Among 8 single layers, the aim is an ionisation energy of 6.104 eV within 0.030 eV. Candidates are calculated one after another with HSE03 in VASP 6.6.1. With PBEsol, the crystal structures had been relaxed prior to the calculations reported here. From earlier calculations, the band gap of every candidate is already known, as listed below.

```
candidate    band gap (eV)
WTe2                   1.6
ZrSe2                  0.9
Sc2Se3                 2.0
Sb2S3                  1.8
Zr2Hf4Se7S5            1.2
CoPS4                  1.9
TiCdBr6                2.4
ZrHfS6                 1.7
```

In earlier results for single layers, those with a larger band gap were mostly the ones with a higher ionisation energy. This is used to pick the next candidate.

1. The search begins with WTe2, which gives 4.925 eV.
2. With the value below the target, Sc2Se3 is tried next for its larger band gap of 2.0 eV. The result is 6.642 eV.
3. A straight line through the last two results puts the target at a band gap of about 1.9 eV. Of the candidates left, CoPS4 comes nearest (1.9 eV), and it gives 6.402 eV.
4. This is too high, so a crystal with a smaller band gap comes next: ZrHfS6, whose band gap is 1.7 eV. It gives 6.390 eV.

Search outcome: the results so far and the rule guiding the search indicate that the wanted crystal should have a band gap between 1.6 eV and 1.7 eV. None of the untried candidates falls in that range. The closest value found was that of ZrHfS6, at 6.390 eV, after four runs.